We search 11 crystals that contain zinc for a product of resistivity and mean free path of 15.037 ×10⁻¹⁶ Ω m², within 0.300 ×10⁻¹⁶ Ω m². Each candidate is calculated in turn with PBEsol in the unnamed code.

The table below gives the volume per atom of every candidate. These values come from earlier calculations.

| candidate | volume per atom (Å³) |
|---|---|
| Zn2CdCu (P4/mmm) | 14.7 |
| ZnPt (CsCl type) | 13.9 |
| Zn3Ni (P4/mmm) | 12.7 |
| Zn3In2 (R-3m) | 20.0 |
| HfZn2 (cubic Laves) | 15.8 |
| Zn2CuPd (P4/mmm) | 13.0 |
| BaZnSi (P6_3/mmc) | 25.8 |
| SrMg2ZnIn (I4mm) | 25.3 |
| MgScZn2 (Heusler) | 17.1 |
| Na2Zn (I4/mcm) | 25.8 |
| Y3Mg2Zn (P-3m1) | 24.8 |

Among crystals that contain zinc, earlier results link a larger volume per atom to a larger product of resistivity and mean free path in most cases. This guides the search.

First comes MgScZn2. Its result is 12.246 ×10⁻¹⁶ Ω m². The value falls short of the target. A larger volume per atom is called for. Zn3In2 has 20.0 Å³ and gives 9.918 ×10⁻¹⁶ Ω m². For Zn3In2, the value moved away from the target, contrary to the rule of thumb. The volume per atom alone does not decide the result. We continue. Since the result is too low, Y3Mg2Zn comes next. Its volume per atom of 24.8 Å³ is larger. The calculation gives 15.081 ×10⁻¹⁶ Ω m². The crystal matches the target within the tolerance. The search ends.